This section determines the pressure for which NaLaTi2O6 (I-42m) attains a lattice parameter a of 5.431 Å, to within 0.004 Å, using MACE-MPA-0 calculations in MACE 0.3.16. Runs can be carried out only at 0, 2, 4 and 8 GPa, so the answer has to be found among these settings.

As a starting point, a run at 2 GPa yields 5.453 Å. So far the value is too high. Since pressure usually shortens the lattice parameters, the next setting should lie on the side that corrects this, and 4 GPa was chosen. It gave 5.432 Å. This result lies close enough to the target, so no further runs are needed.